Screening crystals that contain antimony by density of states at the Fermi level

The task: among 9 crystals that contain antimony, find one with a density of states at the Fermi level of 0.165 states/eV per atom, within 0.010 states/eV per atom. Each candidate takes an r2SCAN calculation in the unnamed plane-wave code, run one after another. All structures had first been relaxed with a separate method, PBEsol.

Each candidate's mean atomic mass is already available:

```
candidate,structure,mean atomic mass (u)
In4Sb3I3,P2/m,120.53
CoSbO3,P4mm,45.74
VPb2SbO6,P4/mmm,68.31
InBSbN,P3m1,65.35
Ba2VSbO6,Pm,54.34
Gd2GaAu2Sb,P-6m2,149.99
CrSbO3,P4mm,44.35
NiSbO3,P4mm,45.69
Sr2Mn2ZnSb3,I4mm,89.47
```

Earlier results for crystals that contain antimony show that those with a higher mean atomic mass mostly have a higher density of states at the Fermi level. We use this to guide the choice.

The calculation for CrSbO3, the first candidate, gives 0.033 states/eV per atom.

Since the value is too low, the next candidate has a higher mean atomic mass: VPb2SbO6 with 68.31 u, giving 0.262 states/eV per atom.

Fitting a straight line to the last two points suggests a mean atomic mass of about 58.16 u. The candidate closest to that is Ba2VSbO6 (54.34 u): 0.169 states/eV per atom.

That is close enough to the target of 0.165 states/eV per atom, so this crystal is the answer.